Using VASP with PBEsol, we search for the biaxial strain in the (111) plane giving Mn3SnC (Pm-3m) a density of states near the Fermi level of 0.78 states/eV per atom, within 0.01 states/eV per atom. Any run has to use one of -2.4, -1.2, 0, +1.2 and +2.4 %.

A first run at −1.2 % returns 0.73 states/eV per atom.

Since the result falls short and a single run cannot show the direction, we probe −2.4 %. The result is 0.72 states/eV per atom.

The result moved away from the target. Going the other way, +1.2 % gives 0.78 states/eV per atom.

The target of 0.78 states/eV per atom is thus met within the tolerance after three runs.